# Si3N4 (P31c): adjusting biaxial strain in the (11-20) plane to reach a wanted minimum direct gap

We want to find the biaxial strain in the (11-20) plane at which Si3N4 (P31c) has a minimum direct gap of 4.488 eV, within 0.007 eV. The runs are done with PBEsol, using VASP 6.6.1. It is worth stating the constraint explicitly: the only settings available for runs are -1, -0.5, 0, +0.5 and +1 %.

Starting at 0 %, we find 4.605 eV.

The result lies above the target, and one run alone does not tell us the direction. At +1 % we get 4.637 eV.

That moved away from the target. The next run is on the other side, at -0.5 %, and gives 4.549 eV.

A straight line through the last two runs reaches the target at about -1.54 %. The nearest available setting is -1 %, and it gives 4.491 eV.

This result is within the tolerance, so the search is finished.